Using PBE in VASP, we look for the strain along [1-100] under uniaxial stress that brings the mean nearest-neighbour distance of SiC (P3m1) to 1.884 Å, with a tolerance of 0.001 Å. The available settings are limited to -1, 0, +1 and +2 %.

Starting at +1 %, the result is 1.898 Å. Our current value is too high, and stretching a crystal usually moves its atoms apart. The search therefore moves to 0 %, which gives 1.895 Å. That moved toward the target without reaching it. The next run is further on, at −1 %, and gives 1.884 Å. This is close enough to the target, and no further runs are needed.

The following table gathers every run described so far, listed in the order they were made.

| strain (%) | mean nearest-neighbour distance (Å) |
|---|---|
| 1 | 1.898 |
| 0 | 1.895 |
| −1 | 1.884 |